Selection among crystals that contain molybdenum by formation energy

The aim is to identify, among 11 crystals that contain molybdenum, a crystal whose formation energy is -0.32 eV/atom within 0.06 eV/atom. Candidates are calculated sequentially with PBE, using SIESTA.

Values of volume per atom for the candidates, as obtained in earlier calculations, are collected below.

```
candidate       structure  volume per atom (Å³)
Co3MoSi3Ge             R3                  12.5
TiNbMo2O8            Cmm2                  11.3
Ta2Mo                Fmmm                  17.4
PtMoSi       half-Heusler                  17.4
Zr2MoN3            I4/mmm                  11.6
TiMo                 Cmmm                  16.0
Co2NiMo2Si4          P3m1                  13.9
Ru2W3Mo              Amm2                  15.5
ScCrMo2              P2/m                  15.8
TiRu2Mo            P4/mmm                  14.8
Ta2WMoP4               Pm                  15.5
```

Earlier results show that for crystals that contain molybdenum the formation energy is mostly higher when the volume per atom is larger. The choice of candidates follows this trend.

1. The search begins with Zr2MoN3, which gives -1.42 eV/atom.
2. This is below the target, so a crystal with a larger volume per atom is taken next: TiRu2Mo, with a volume per atom of 14.8 Å³. It gives -0.28 eV/atom.

With this result the target of -0.32 eV/atom is met within the tolerance, and the search among the crystals ends here.